**Log: volume per atom of GeSn3Se4 (R3m) as a function of strain along [0001] under uniaxial stress**

Target for GeSn3Se4 (R3m): a volume per atom of 27.140 Å³, within 0.006 Å³. I change the strain along [0001] under uniaxial stress and calculate each setting with r2SCAN in VASP. My runs have to be done at one of -0.5, 0, +0.5 and +1 %.

At 0 % the result is 27.108 Å³. The current value is too low, and stretching a crystal usually gives it more volume. That points me to +0.5 %, which came out at 27.143 Å³. Close enough to 27.140 Å³. Search done.